### Finding the pressure that gives Zn2HgSe3 (Immm) the wanted density

For Zn2HgSe3 (Immm), we look for the pressure at which the density comes to 8.582 g/cm³, allowing 0.030 g/cm³ either way. We use PET-OMAD-S in UPET for each calculation. The available settings are 0, 2.5, 5 and 7.5 GPa, and runs can only be done at these values.

Our first run is at 0 GPa. It gives 7.906 g/cm³.

The value so far is too low. Since pressure raises the density, the next run uses 2.5 GPa, and it gives 8.181 g/cm³.

The linear estimate from the last two runs is about 6.1 GPa. The closest setting we can use is 5 GPa, which gives 8.405 g/cm³.

If we draw a straight line through the last two results, it hits the target at about 7.0 GPa. We run the nearest available setting, 7.5 GPa, and get 8.601 g/cm³.

We have hit the target of 8.582 g/cm³ closely enough, so no more runs are needed. In total the search took four runs.